Let us find, among 12 crystals of space group R3m, one whose density of states near the Fermi level is 0.149 states/eV per atom within 0.010 states/eV per atom. We calculate the candidates one by one with r2SCAN in the unnamed code.

For each candidate, the volume per atom is known from earlier calculations and is shown in the table.

```
candidate    volume per atom (Å³)
Ga2SbP                     24.416
Zr2Hf2NbN5                 11.605
Ga2SbN                     19.207
CdGeSbP                    27.357
Ga2SbAs                    25.795
Ga2In2Sb3N                 27.564
CaSiGe                     23.109
Cu3AsSe3S                  20.597
Ga3In2Sb5                  31.385
Sc2Al2SnC2                 17.416
Ga2In2Sb3As                30.488
HfTaVC2                    12.485
```

This trend holds for crystals of space group R3m in earlier results: a larger volume per atom mostly comes with a lower density of states near the Fermi level. It helps us decide which candidate to try.

First up is Ga2SbN, with a result of 0.269 states/eV per atom. Since the result exceeds the target, the next candidate has a larger volume per atom. This is Ga2SbP (24.416 Å³), which gives 0.016 states/eV per atom. The last two results define a straight line that meets the target at a volume per atom of around 21.678 Å³. The nearest remaining crystal is Cu3AsSe3S (20.597 Å³), which gives 0.357 states/eV per atom. A linear estimate from the last two results suggests a volume per atom of roughly 22.926 Å³. We take CaSiGe, whose volume per atom of 23.109 Å³ is nearest, and get 0.156 states/eV per atom. The result is close enough, so the search can stop here with this crystal.